Searching crystals that contain hydrogen for a given minimum direct gap

Goal: find, among 13 crystals that contain hydrogen, a crystal with a minimum direct gap of 3.16 eV, within 0.20 eV. We run mBJ in VASP 6.6.1 on one candidate at a time. The atomic positions and cells were relaxed with r2SCAN first. For guidance, this is the known mean atomic mass of each candidate:

```
candidate	mean atomic mass (u)
CaMgHN (I-4m2)	20
Zn2PHSe5 (P-1)	62
Zn2PHO5 (P-1)	27
GaHO2 (Pmn2_1)	26
AlHO2 (Pmn2_1)	15
SnH5CI3N2 (Amm2)	45
BaGeH2O4 (I-42d)	34
Zn2PHS5 (P-1)	36
Y2H2C (I-4m2)	38
CaGeH2O4 (I-42d)	22
KNaH4N2 (Pm)	12
GaInH6N2F6 (Cm)	21
TiTeH2O6 (R-3)	27
```

Earlier results for crystals that contain hydrogen show that those with a higher mean atomic mass mostly have a smaller minimum direct gap. We can use that to guide the choice.

Our first calculation is for KNaH4N2, and it gives 4.86 eV. Since the result is above the target, we pick CaGeH2O4 with its higher mean atomic mass of 22 u. That gives 6.66 eV. So CaGeH2O4 took us further from the target, even though mean atomic mass said otherwise. Mean atomic mass is only a rough guide, and the search continues. Since the result is above the target, we pick SnH5CI3N2 with its higher mean atomic mass of 45 u. That gives 1.18 eV. This is too low. A crystal with a lower mean atomic mass is next. This is BaGeH2O4, with a mean atomic mass of 34 u. It gives 6.81 eV. Fitting a straight line through the last two results, we'd want a mean atomic mass of roughly 41 u. Y2H2C comes closest among the rest at 38 u. It gives 2.05 eV. From a straight line through the last two results, the target sits at about 37 u in mean atomic mass. Nearest of the remaining candidates is Zn2PHS5 (36 u), which gives 3.22 eV. That matches the target of 3.16 eV within the tolerance, so this crystal is the one we wanted.